Matching a target transverse speed of sound within crystals that contain tantalum

Among 12 crystals that contain tantalum, we searched for one with a transverse speed of sound of 2.5 km/s, within 0.1 km/s, calculating the transverse speed of sound with SevenNet-0 in SevenNet for one candidate at a time. For all candidates, the mean atomic mass was available beforehand and is listed below.

```
candidate	structure	mean atomic mass (u)
Na2TaNbO6	R3	41.6
Ta2IrRuO8	Cmmm	65.3
HfTa2Nb2C5	R3m	78.6
TaMoN2	Imm2	76.2
Li2TaNbO6	R-3	38.4
YTaSi2O8	I-4m2	37.8
TiTaNbC3	P-3m1	59.6
TaNbO4	Pmn2_1	56.3
HfTaNb2O8	Pmmm	56.1
TaW2N3	P-6m2	98.4
TaVN2	Imm2	65.0
Ta3AsP2	Imm2	113.3
```

Candidates were chosen according to earlier findings for crystals that contain tantalum, in which a higher mean atomic mass mostly accompanied a lower transverse speed of sound.

We began with TaVN2, which gave 3.2 km/s. The value lay above the target, and the search moved to a higher mean atomic mass. The candidate HfTa2Nb2C5, with a mean atomic mass of 78.6 u, gave 3.5 km/s. The calculation for HfTa2Nb2C5 departed from the rule of thumb and moved the result away from the target, showing that more than the mean atomic mass mattered. We continued the search. As the result was too high, Ta3AsP2 followed, with a higher mean atomic mass of 113.3 u. It gave 2.3 km/s. This result was too low, so a crystal with a lower mean atomic mass was taken next: TaW2N3, with 98.4 u, gave 2.5 km/s. This crystal was therefore identified as the one sought, and the search ended after four runs.